## Which of the crystals of space group I-4m2 has the wanted shear modulus?

Among 10 crystals of space group I-4m2, we want one whose shear modulus is 62.7 GPa, within 2.0 GPa. The shear modulus comes from PET-OMAD-S calculations in UPET, one crystal at a time. The table below shows the mean nearest-neighbour distance for each candidate. These values come from earlier calculations.

```
candidate    mean nearest-neighbour distance (Å)
GaIn2N3                                    2.064
ZrTa3Si4C8                                 1.962
SiGe4Sn                                    2.474
ScAl2In2N5                                 2.008
AlIn2SbP2                                  2.523
Ge2SnPb2C                                  2.506
SrCuAuGe2                                  2.693
Lu2VAsO8                                   1.807
SrCuPdGe2                                  2.644
Mg2Zn2CdTe5                                2.704
```

For crystals of space group I-4m2, earlier results show that a larger mean nearest-neighbour distance mostly goes with a lower shear modulus. We use this to pick the next candidate.

The first candidate is SrCuPdGe2. The calculation gives 36.4 GPa. The value is below the target. So the next crystal should have a smaller mean nearest-neighbour distance. GaIn2N3 has 2.064 Å, and it gives 61.6 GPa. This is the crystal we were looking for.